# Finding the biaxial strain in the (0001) plane at which TaNbAg2O6 (R3) reaches a target minimum direct gap

In this protocol the biaxial strain in the (0001) plane is varied until the minimum direct gap of TaNbAg2O6 (R3), calculated with HSE06 in VASP, matches 3.542 eV within 0.040 eV. As a preliminary step, the crystal structures had been relaxed with PBEsol, and these structures were then used unchanged. Only the settings -3, -1.5, 0, +1.5 and +3 % are admissible in the runs, which means that the search proceeds over these values alone.

A first calculation at 0 % gives a value of 3.285 eV. Because the value is too low and the direction of the change is not yet known, a second calculation is carried out at −3 %, giving 2.847 eV. From a straight line through the last two points, the target should lie at about +1.8 %. The closest setting that can be used is +1.5 %, which yields 3.454 eV. Since the previous step was in the right direction but too short, we proceed to +3 %, where the result is 3.547 eV. This lies within the tolerance around the target of 3.542 eV, so the search ends here after four runs. From interpolation between the runs, a value of exactly 3.542 eV corresponds to a setting of about +2.92 %.